Picking a crystal by its effective hole mass from crystals that contain arsenic

The task is to find, among 9 crystals that contain arsenic, a crystal whose effective hole mass is 0.15 mₑ within 0.01 mₑ. I run r2SCAN+D3(BJ) in VASP 6.6.1 for one candidate after another. I took crystal structures that had already been relaxed with r2SCAN. From earlier calculations I already know the minimum direct gap of every candidate:

| candidate | structure | minimum direct gap (eV) |
|---|---|---|
| MgPbAsP | I2_12_12_1 | 0.464 |
| Al5SbAs3P | Cm | 1.134 |
| MgSiAsP | I2_12_12_1 | 1.560 |
| In6AsP5 | C222 | 0.865 |
| Al2AsP | R3m | 2.620 |
| AlGaIn4As6 | Cm | 0.455 |
| MgSnAsP | I2_12_12_1 | 1.358 |
| In3As2P | Pmm2 | 0.351 |
| Al5Sb3As2 | R3m | 0.819 |

I choose the candidates using a trend from earlier results: among crystals that contain arsenic, the effective hole mass is mostly larger where the minimum direct gap is larger. The first candidate is Al5Sb3As2, and its effective hole mass comes out as 0.23 mₑ. Since the value is too high, I move to In3As2P, whose minimum direct gap is smaller at 0.351 eV. The result is 0.08 mₑ. From a linear estimate through the last two results, I expect the target near a minimum direct gap of 0.569 eV. The closest remaining candidate is MgPbAsP, at 0.464 eV. It yields 0.14 mₑ. This is the crystal I was after, which ends the search.